# The band gap of In2Si2O7 (C2/m) as the biaxial strain in the (001) plane is varied

We sought the biaxial strain in the (001) plane at which the band gap of In2Si2O7 (C2/m) reaches 2.71 eV, within 0.02 eV. The band gap was calculated with PBEsol in VASP. Only -2, -1, 0, +1 and +2 % are available as settings for the runs.

At -2 %, the result is 2.99 eV. An extreme setting was tried first. It gave a value that was too high, which left settings on one side only. The second run, with -1 %, gave 2.92 eV. A straight line through the last two runs points to about +2.0 %. The run at +2 %, the nearest setting, gives 2.65 eV. From a straight line through the last two results, the target lies at about +1.3 %. At +1 %, the closest setting, the value is 2.76 eV. No available setting reaches 2.71 eV within the tolerance. The two neighbouring settings +1 % and +2 % give results on either side of it. Of these, +1 % is closer, with 2.76 eV. Linear interpolation places the target at about +1.5 %.